This section determines the biaxial strain in the (001) plane for which In2AsP (P-4m2) has a mean nearest-neighbour distance of 2.598 Å, with a tolerance of 0.002 Å. The calculations were done with SIESTA at the PBEsol level. Calculations are available only at the following settings: -2.4, -1.2, 0, +1.2 and +2.4 %.

The first run, at 0 %, gives 2.588 Å.

The current result is too low. Since stretching a crystal usually moves its atoms apart, the next run uses +1.2 %, on the side this indicates. It gives 2.597 Å.

The result is within the tolerance, so no further runs are needed. Total: two runs.